### Searching among crystals of space group P4/nmm that contain arsenic for a target bulk modulus

This section identifies a crystal among 8 crystals of space group P4/nmm that contain arsenic whose bulk modulus equals 171 GPa within 5 GPa. Each candidate is calculated in turn with PBE in VASP.

The table below gives the formation energy of every candidate from earlier calculations.

```
candidate  formation energy (eV/atom)
LiBeAs                        -0.4863
MoSiAs                        -0.2621
TaAsO5                        -2.0029
MnWAs                          0.1488
BaZnAsF                       -1.9073
WSiAs                         -0.0681
NbAsO5                        -1.9309
SrCoAgAs2                     -0.5627
```

The choice follows a trend from earlier results: among crystals of space group P4/nmm that contain arsenic, a higher formation energy mostly comes with a higher bulk modulus. We start with LiBeAs and obtain a bulk modulus of 55 GPa. Since the result is too low, the next candidate has a higher formation energy. MnWAs (0.1488 eV/atom) gives 204 GPa. From a straight line through the two most recent results, the target corresponds to a formation energy of about 0.0081 eV/atom. The closest remaining crystal is WSiAs (-0.0681 eV/atom), with a result of 168 GPa. The crystal thus meets the target of 171 GPa, and no further candidate is needed.